The task is to find the biaxial strain in the (001) plane that brings the volume per atom of CrCo2Pd3O6 (C2/m) to 11.04 Å³. A deviation of up to 0.03 Å³ is accepted. We use PET-OMat-S in UPET. Only the settings -1.5, -0.75, 0, +0.75 and +1.5 % are available for runs.

The search begins at −0.75 %, with a result of 10.79 Å³. A value that is too low calls for a change of setting. Since stretching a crystal usually gives it more volume, the change went toward +0.75 %. This gave 11.05 Å³. This is close enough to the target of 11.04 Å³. The search stops here.